Search over the pressure for a desired change in volume per atom of La2O3 (P-3m1)

For La2O3 (P-3m1), the aim is a change in volume per atom of -2.0 % within 0.2 %. The pressure is varied, and each setting is calculated with PBEsol+D3(BJ) in GPAW 26.7.0. The available settings for this search are 2.5, 5, 7.5 and 10 GPa, so the answer has to be taken from these alone.

The first run, at 10 GPa, gives -7.0 %. The starting setting was at one end of the range, and the value it produced is too low. This leaves only settings on one side to try. We therefore continue with 5 GPa, which yields -3.8 %.

Based on a linear estimate through the last two runs, the target should lie at about 2.2 GPa. At 2.5 GPa, the nearest available setting, the result is -2.0 %. The result is close enough to the target of -2.0 %, and the search stops after three runs.

The runs are gathered below in the order they were performed.

```
pressure (GPa),change in volume (%)
10,-7.0
5,-3.8
2.5,-2.0
```